# Selecting from single layers by minimum direct gap

This search goes through 11 single layers to find one whose minimum direct gap is 2.48 eV, within 0.06 eV. Candidates are run one at a time with PBEsol+D3 in SIESTA. Earlier calculations have already provided the mean nearest-neighbour distance of these candidates. They are listed here.

| candidate | mean nearest-neighbour distance (Å) |
|---|---|
| CdF2 | 2.254 |
| GaInTe2 | 2.679 |
| CuCl | 2.332 |
| Bi2Sb2Te3Se3 | 2.907 |
| GaTe | 2.550 |
| BiSbSe3 | 2.864 |
| In3Se2S | 2.592 |
| GaInSe2 | 2.565 |
| Ga4SeS3 | 2.361 |
| MgSn3O4 | 2.117 |
| GaInS2 | 2.439 |

In earlier results for single layers, the minimum direct gap has mostly been smaller where the mean nearest-neighbour distance is larger, so the mean nearest-neighbour distance serves as a guide for picking candidates.

First up is BiSbSe3, with a result of 1.14 eV. Too low, so we choose a smaller mean nearest-neighbour distance. The next candidate is Ga4SeS3 (2.361 Å), which gives 2.63 eV. From a straight line through the last two points, the target should lie near a mean nearest-neighbour distance of 2.412 Å. Among the remaining candidates, GaInS2 (2.439 Å) is closest, and it yields 2.34 eV. After three runs, the workflow stops without finding a suitable crystal. The earlier results and the search rule point to a mean nearest-neighbour distance between 2.361 Å and 2.439 Å. No candidate left to try lies in that interval, and the nearest value we obtained was 2.34 eV, for GaInS2.